We search 11 crystals of space group Cm for a band gap of 4.32 eV, within 0.20 eV. Candidates are calculated one by one with r2SCAN in GPAW 26.7.0.

The formation energy of every candidate is known from earlier calculations. The table lists them.

| candidate | formation energy (eV/atom) |
|---|---|
| Mg3Sc2Al3InO12 | −3.1167 |
| YScAlN3 | −1.6717 |
| WMo2C3 | −0.2200 |
| TaNbAsP | −0.8904 |
| Hf2GeSnO8 | −2.6739 |
| GeSn2Pb3 | 0.1291 |
| Al3InO6 | −2.7565 |
| ZnSiO3 | −2.1413 |
| ZnBeHgTe3 | −0.4030 |
| Mg5PbTeSe4S | −1.2111 |
| HfTaC2 | −0.9637 |

Earlier results on crystals of space group Cm show formation energy and band gap moving in opposite directions in most cases. So a higher formation energy points to a smaller band gap. The first calculation, for GeSn2Pb3, gives a band gap of 0.00 eV. Since the value is too low, the next candidate has a lower formation energy. That is Hf2GeSnO8, with −2.6739 eV/atom. Its result is 3.17 eV. The result falls short of the target, so a lower formation energy is needed. Mg3Sc2Al3InO12 has −3.1167 eV/atom and gives 4.41 eV. This crystal fits. No further candidate is needed.